# Finding the pressure that gives NbSiC2 (P6_3mc) a target lattice parameter c

This page tracks a search for the pressure that brings the lattice parameter c of NbSiC2 (P6_3mc) to 10.97 Å within 0.01 Å, with each run done in Quantum ESPRESSO 7.5 at the PBE level. The settings open to us are 0, 4, 8, 12 and 16 GPa, and no runs are possible in between.

A first run at 0 GPa comes out at 11.05 Å. Our current value is too high. Physics points the way here: pressure usually shortens the lattice parameters. Following that, we moved to 4 GPa and obtained 10.97 Å. With that, the result sits within the tolerance of the target, and the search closes after two runs.